Adjusting the biaxial strain in the (0001) plane to reach a target density in W2Mo5N7 (P-6m2)

The task is to find the biaxial strain in the (0001) plane at which W2Mo5N7 (P-6m2) has a density of 10.570 g/cm³, within 0.020 g/cm³. For this, calculations are made with r2SCAN in VASP 6.6.1. Runs are restricted to a fixed set of settings, namely 0, +1, +2 and +3 %.

First, the calculation is run at 0 %, giving 11.027 g/cm³.
The result obtained so far is too high. This can be corrected by using the fact that stretching a crystal usually lowers its density. On that basis +1 % is chosen, giving 10.874 g/cm³.
The next setting is found with a straight line through the last two runs, which meets the target at about +3.0 %. At +3 %, the nearest setting available, a value of 10.579 g/cm³ is obtained.
The result is close enough to the target, 10.570 g/cm³, and no further runs are needed. In total, three runs were made.

The table below summarises the runs described above, listed in the order in which they were performed.

```
strain (%)  density (g/cm³)
0                    11.027
1                    10.874
3                    10.579
```